A screen of crystals that contain gallium for a chosen effective electron mass

The task is to find, among 10 crystals that contain gallium, a crystal whose effective electron mass is 0.087 mₑ, within 0.010 mₑ. Each candidate is calculated in turn with r2SCAN+rVV10 as implemented in VASP. The geometries were taken from a preceding relaxation with PBE+D3(BJ). Earlier calculations provide the band gap for every candidate. These values are collected below.

| candidate | band gap (eV) |
|---|---|
| GaInS2 (R3m) | 1.350 |
| GaTlS2 (P-6m2) | 0.579 |
| GaIn3Se4 (P3m1) | 0.704 |
| GaIn3Te2Se2 (P3m1) | 0.572 |
| AlGa2B3N6 (P-6) | 3.119 |
| Al3GaTe2SeS (P3m1) | 0.964 |
| Ga6In2TeSe7 (P3m1) | 0.770 |
| GaInSe2 (P6_3mc) | 0.799 |
| GaIn3Se2S2 (P3m1) | 0.959 |
| Ga8TeSe7 (P3m1) | 0.933 |

Earlier results for crystals that contain gallium show a tendency for the effective electron mass to be larger when the band gap is larger. This is used to guide the selection.

The first candidate is GaIn3Se2S2, with an effective electron mass of 0.135 mₑ. The result lies above the target. Moving to a smaller band gap, we calculate GaIn3Se4 (band gap 0.704 eV) and find 0.108 mₑ. This is too high, so a crystal with a smaller band gap comes next: GaTlS2, whose band gap is 0.579 eV. It gives 0.126 mₑ. The calculation for GaTlS2 does not follow the rule of thumb, since the result moves away from the target. Other factors besides the band gap matter, so we continue. With the result above the target, we continue with GaIn3Te2Se2, whose band gap is smaller at 0.572 eV. It gives 0.086 mₑ. This crystal is therefore the one that was sought, and the search ends after four runs.